## Finding the strain along [0001] under uniaxial stress at which Ni2H (R-3m) reaches a wanted transverse strain

We look for the strain along [0001] under uniaxial stress at which Ni2H (R-3m) has a transverse strain of 0.187 % (to within 0.030 %), using PET-OMat-S in UPET. Runs can be performed at -1, -0.5, +0.5 and +1 %, but not at any intermediate setting.

At -1 %, the first result is 0.338 %. So far the value is too high. We know that a crystal that is stretched in one direction usually shrinks across it, so the search continues with +0.5 % and obtains -0.151 %. Drawing a straight line through the latest two points puts the target near -0.54 %. At -0.5 %, the closest setting, the result is 0.170 %. That result meets the target of 0.187 % within the tolerance, and we stop after three runs.